To find, among 10 crystals of three elements, the one with an effective hole mass of 2.986 mₑ, within 0.050 mₑ, I calculated the candidates one by one using r2SCAN in VASP 6.6.1. I should add that the structures used here had already been relaxed with rev-vdW-DF2. The following table gives the minimum direct gap of all the candidates, as found in earlier calculations.

| candidate | structure | minimum direct gap (eV) |
|---|---|---|
| CdSnS2 | R3m | 1.02 |
| GeSnS2 | Pmc2_1 | 1.39 |
| GaSBr | Pmmn | 1.78 |
| Ge3SnO4 | Pm | 1.91 |
| Sn2SeS | Pmn2_1 | 1.07 |
| AgPO3 | R3m | 1.96 |
| MgSn5O6 | P4mm | 1.74 |
| InPO3 | R3m | 1.59 |
| PbSnS2 | R3m | 1.30 |
| WMoO6 | Pmn2_1 | 2.47 |

Since earlier results for crystals of three elements show that a larger minimum direct gap mostly comes with a larger effective hole mass, I let this guide the choice. The first candidate was CdSnS2, with an effective hole mass of 0.814 mₑ. Being too low, the result pointed to a crystal with a larger minimum direct gap. That was AgPO3, at 1.96 eV, with a result of 2.989 mₑ. That matches 2.986 mₑ, so this crystal is the one the search was after.